Search over biaxial strain in the (110) plane for a chosen volume per atom of SiC (zinc blende)

This section looks for the biaxial strain in the (110) plane that gives SiC (zinc blende) a volume per atom of 9.697 Å³, within 0.050 Å³. All runs use PBEsol+D3(BJ) in Quantum ESPRESSO. Calculations are available only at -3, -1.5, 0, +1.5 and +3 %.

The first run is at 0 %. It gives 10.156 Å³. A result that is too high calls for a change of setting. The change is chosen because stretching a crystal usually gives it more volume. −3 % is taken next. It yields 9.665 Å³. This value is close enough to the target. The search is complete. An exact value of 9.697 Å³ corresponds to about −2.80 %, by interpolation between the runs.